# Picking a crystal by elastic constant C12 from crystals that contain gallium

Among 12 crystals that contain gallium, I want the one whose elastic constant C12 comes to 137.92 GPa within 4.00 GPa. The elastic constant C12 is calculated with SevenNet-l3i5 in SevenNet 0.13.0, candidate by candidate.

Earlier calculations give the following mean nearest-neighbour distance for the candidates:

| candidate | structure | mean nearest-neighbour distance (Å) |
|---|---|---|
| Y2GaN3 | P3m1 | 2.1272 |
| YGaO3 | P6_3/mmc | 2.0110 |
| Ga4P3N | P-43m | 2.1781 |
| CeGa2Ir2 | I4/mmm | 2.6445 |
| Ti3GaO6 | R3 | 1.9674 |
| Ga4Sb2AsP | R3m | 2.5046 |
| AlGa3In2P6 | P3m1 | 2.4095 |
| AlGa3Sb3P | P3m1 | 2.5602 |
| GaCu2Ag4Si | R-3m | 2.7207 |
| LiGa2CuSe4 | I-4 | 2.4580 |
| BaGa2Si2O8 | P-3 | 1.7472 |
| Ba6GaBiO2 | P4/mmm | 2.9883 |

Earlier results for crystals that contain gallium show that those with a larger mean nearest-neighbour distance mostly have a lower elastic constant C12. I use this to choose the next candidate. I begin with Ti3GaO6 and get 162.42 GPa. Too high, so next a crystal with a larger mean nearest-neighbour distance: Ga4P3N, at 2.1781 Å. It gives 72.20 GPa. The linear estimate from the last two results is a mean nearest-neighbour distance of roughly 2.0246 Å. The closest remaining candidate is YGaO3, at 2.0110 Å. Result: 110.81 GPa. No match found. I made three runs in total. The data so far and the search rule suggest the crystal should have a mean nearest-neighbour distance from 1.9674 Å to 2.0110 Å, but every candidate left untried falls outside that range. The closest was Ti3GaO6 (162.42 GPa).